For Ta2O5 (Pmmn), the biaxial strain in the (001) plane was sought at which the electronic permittivity equals 4.71, within 0.01. The answer was obtained from r2SCAN calculations in the unnamed code. The settings at which runs are possible are limited to 0, +1.5, +3 and +4.5 %.

At +4.5 %, the first run gave 4.97. Since the first run already used an extreme setting and its value came out too high, the search could only continue in one direction. The next run was made at +1.5 %, which gave 4.90. Going further in the same direction, a run at 0 % was made, giving 4.71. This agrees with the target of 4.71 within the tolerance. In total, three runs were made.